Search over share of Te replaced by S for a target electron affinity in Bi2Te3 (single layer)

For Bi2Te3 (single layer), runs with HSE06 in VASP search for the share of Te replaced by S that brings the electron affinity to 4.4 eV, within 0.1 eV. All crystal structures had been relaxed with PBE before these calculations. At settings other than 0, 50, 83.3 and 100 %, no runs can be done.

With 50 % as the starting point, the value is 5.0 eV.

With the value above target and no direction yet known, a run at 100 % follows and yields 5.2 eV.

The last step led away from the target. Reversing to 0 % gives 4.4 eV.

This falls within the tolerance, so the search for 4.4 eV ends with three runs.